The aim here is to find the biaxial strain in the (001) plane that gives LaYAl2O6 (I-42m) a mean nearest-neighbour distance of 2.0078 Å within 0.0010 Å. All calculations were done with PET-OMat-S in UPET. Only -3, -2, -1 and 0 % can be used as settings.

I started at 0 %, which gives 2.0121 Å.

The value so far is too high. Since stretching a crystal usually moves its atoms apart, I moved to -1 %, which gave 2.0081 Å.

That is close enough to the target of 2.0078 Å, and no further runs were needed.